Which of 10 crystals that contain hafnium has a mean nearest-neighbour distance of 2.2044 Å, within 0.0100 Å? We calculate the mean nearest-neighbour distance for one candidate at a time with PBEsol in Quantum ESPRESSO. The mean atomic mass is already known for each candidate and is listed below.

```
candidate           mean atomic mass (u)
Hf2Si2PI (P4mm)                     95.2
ZrHfN2 (Fdd2)                       74.4
Y2HfSiO7 (Cm)                       45.1
RbLaHf2O6 (P4/mmm)                  67.7
HfTiN (Pmn2_1)                      80.1
Zr2HfTi3N6 (Cm)                     49.0
HfTiPb2O6 (P4/mmm)                  73.7
Hf2TiN3 (I4/mmm)                    74.5
HfTiO4 (Pmc2_1)                     48.4
ZrHfMoN3 (Imm2)                     67.9
```

For crystals that contain hafnium, a higher mean atomic mass has mostly gone along with a larger mean nearest-neighbour distance in earlier results. That trend guides which candidate to try.

1. We begin with Hf2Si2PI, whose mean nearest-neighbour distance comes out as 2.6587 Å.
2. Too high, so a lower mean atomic mass is called for. The next choice is RbLaHf2O6, at 67.7 u, and it yields 2.2042 Å.

This crystal fits the target of 2.2044 Å, which ends the search.